# How the pressure must be set to reach the wanted band gap in AgI (rock salt)

Find the pressure that brings the band gap of AgI (rock salt) to 0.19 eV within 0.03 eV. Calculations use PBE+D3(BJ) in the unnamed plane-wave code. Only -2, -1, 0, 0.3, 0.7, 1.5, 3, 5, 7.5 and 10 GPa may be used as settings for the runs.

We start at 0 GPa and obtain 0.55 eV. Since the result exceeds the target and one run gives no direction, we next try 5 GPa and obtain 0.29 eV. A straight line through the two latest results meets the target near 6.92 GPa, so the next run is at 7.5 GPa: 0.19 eV. The result agrees with the target of 0.19 eV within the tolerance, so no further runs are needed.